**Matching a target lattice parameter a in LiPbN (P4_2/mmc) by varying the pressure**

We want to find the pressure at which LiPbN (P4_2/mmc) has a lattice parameter a of 3.77 Å, allowing a tolerance of 0.01 Å. The calculations use PET-MAD-S 1.6 in UPET. We were able to run the calculations at 0, 1.5, 3, 4.5 and 6 GPa, and at no other settings.

Starting at 4.5 GPa, we obtain 3.74 Å. With the value too low, the choice of the next setting follows from the fact that pressure usually shortens the lattice parameters. Accordingly, 3 GPa is tried next, and it yields 3.77 Å. This is within the tolerance, and the search ends with two runs in total.